# Selection among crystals that contain indium by minimum direct gap

The question is which of 14 crystals that contain indium has a minimum direct gap of 1.1 eV, within 0.1 eV. The minimum direct gap is calculated for one candidate at a time with r2SCAN in VASP. For each candidate, the table below gives the volume per atom obtained in previous calculations.

| candidate | structure | volume per atom (Å³) |
|---|---|---|
| ScAl3In2N6 | P3m1 | 12.8 |
| AlIn4P5 | I-4m2 | 24.6 |
| AlIn2N3 | Immm | 11.3 |
| In4As3P | Cm | 27.8 |
| In2Sn3O6 | I4/mmm | 15.6 |
| AlGa4InP6 | P3m1 | 21.2 |
| Ga2In2As3P | R3m | 24.9 |
| Al3InAs2N2 | P-4m2 | 16.4 |
| Ga2InN3 | P3m1 | 12.8 |
| Al3GaIn4N8 | P3m1 | 13.1 |
| InAgAsCl | P3m1 | 28.1 |
| Sc2AlInN4 | C2/m | 11.0 |
| Ga7InAs7P | Cm | 23.1 |
| AlGaIn4N6 | P3 | 13.9 |

Within crystals that contain indium, those with a larger volume per atom have in earlier results mostly shown a smaller minimum direct gap. The next candidate is chosen with this in mind.

The first candidate is Ga7InAs7P, whose minimum direct gap comes out as 0.7 eV. Since the value is too low, the search moves to a smaller volume per atom and takes Al3InAs2N2 (16.4 Å³), which yields 0.8 eV. The result falls short of the target. The next candidate is therefore ScAl3In2N6, whose volume per atom is smaller at 12.8 Å³. Its result is 1.1 eV. The crystal sought has thereby been found, after three runs in total.